## A target band gap among crystals of space group Amm2

One at a time, 14 crystals of space group Amm2 are calculated with HSE06 in VASP until one shows a band gap of 2.4 eV, within 0.2 eV. The crystal structures had been relaxed with PBEsol before these calculations.

Listed below is the mean atomic mass of every candidate, which is known in advance.

| candidate | mean atomic mass (u) |
|---|---|
| KLaZr2O6 | 46 |
| Cu6BiSbTe8 | 108 |
| ZnCdCu4Pb2Te8 | 117 |
| SrCaTi2O6 | 32 |
| ZnSn5BiAsP2 | 100 |
| Al2Ga2SbAs3 | 67 |
| Zn4Te2SeS | 78 |
| Al2Ga2As3P | 56 |
| WMoO6 | 47 |
| AlGaIn2Sb3As | 96 |
| KLaHf2O6 | 63 |
| KLaTi2O6 | 37 |
| GaIn3SbP3 | 79 |
| TaSbO5 | 55 |

Earlier results for crystals of space group Amm2 show that those with a higher mean atomic mass mostly have a smaller band gap, which guides the choice among these candidates.

The search starts with AlGaIn2Sb3As, which gives 0.8 eV. Too low a result calls for a lower mean atomic mass, and Al2Ga2SbAs3, with 67 u, gives 1.2 eV. With the result below the target, WMoO6 is chosen for its lower mean atomic mass of 47 u. It gives 2.5 eV. The crystal thus meets the target within the tolerance, and the search ended.